Here the question is which crystal among 10 crystals that contain tellurium reaches a band gap of 0.74 eV, within 0.09 eV. We calculate the band gap candidate by candidate with LDA in the unnamed plane-wave code. To guide the choice, the table below lists the mean atomic mass of each candidate, which is already known.

```
candidate     structure  mean atomic mass (u)
K2Te       antifluorite                 68.60
TeO2               Pbca                 53.20
HgTe        zinc blende                164.09
TeO2           P4_12_12                 53.20
PtTe               R-3m                161.34
BaTe          CsCl type                132.47
Li2Te      antifluorite                 47.16
CdTe          rock salt                120.00
MgTe           P6_3/mmc                 75.95
MoTe2            P2_1/m                117.05
```

Since earlier results for crystals that contain tellurium show that those with a higher mean atomic mass mostly have a smaller band gap, we let the mean atomic mass guide our choice.

1. We start with BaTe, whose band gap comes out as 0.53 eV.
2. Too low. A crystal with a lower mean atomic mass should bring us closer, so we try MoTe2 with 117.05 u, which gives 0.00 eV.
3. Against our expectation, the result for MoTe2 moved away from the target, a reminder that the mean atomic mass is only a rough guide. The search continues. Because the value is below the target, we look for a lower mean atomic mass and take K2Te (68.60 u). Its result is 2.14 eV.
4. The result lies above the target. Following the rule of thumb, we pick a crystal whose mean atomic mass is higher, namely MgTe (75.95 u), and obtain 0.77 eV.

The search among the crystals is complete, since this one meets the target of 0.74 eV.